Search over pressure for a target lattice parameter c of WMoN2 (P-3m1)

I wanted to know at which pressure the lattice parameter c of WMoN2 (P-3m1) reaches 5.7517 Å, within 0.0030 Å. I answered this with calculations using PBE in VASP 6.6.1. Calculations are possible at 0, 4, 8 and 16 GPa only, and at no other setting.

My first run was at 4 GPa, and the result is 5.7356 Å.

So far the value is too low. Since pressure usually shortens the lattice parameters, I moved to 0 GPa, which gives 5.7515 Å. This is within the tolerance, so I ended the search here.